## Minimum direct gap target across crystals that contain germanium

Target: minimum direct gap of 0.79 eV, tolerance 0.10 eV, among 11 crystals that contain germanium. Minimum direct gap is computed per candidate, using r2SCAN+D3(BJ) in GPAW 26.7.0.

Candidates with their known mean atomic mass:

| candidate | mean atomic mass (u) |
|---|---|
| GePBr (P6_3mc) | 61 |
| GeS2 (Ibam) | 46 |
| MgGeN2 (P3m1) | 31 |
| GeSn3S8 (P2/m) | 57 |
| GeSnSe2S2 (Pm) | 69 |
| MgGeO3 (Pnma) | 29 |
| Ge3As2P (C2/m) | 66 |
| GeSnBi4Se8 (Cm) | 119 |
| Al2Ge4O11 (P-1) | 31 |
| KGeI3 (cubic perovskite) | 98 |
| GeO2 (P6_322) | 35 |

Earlier results for crystals that contain germanium show that a higher mean atomic mass mostly comes with a smaller minimum direct gap. This guides the choice of candidate.

Starting point GeS2, result 2.30 eV.

The result is above target, so GeSnSe2S2, with a higher mean atomic mass of 69 u, is next. It gives 0.71 eV.

Target met. This crystal ends the search after two runs.